The goal is the biaxial strain in its plane at which TiSe2 (single layer) has a maximum zone-centre phonon frequency without LO shift of 319 cm⁻¹, to within 1 cm⁻¹. Each run uses PBEsol in Quantum ESPRESSO 7.5. The choice of setting is limited to -3, -1.5, 0 and +1.5 %.

The first setting tried is -3 %. It yields 328 cm⁻¹. The value from the first run is too high. That run used an extreme setting, so every remaining setting lies on one side. We try -1.5 % next and get 319 cm⁻¹. The target is 319 cm⁻¹, and this result lies within the tolerance. We stop here.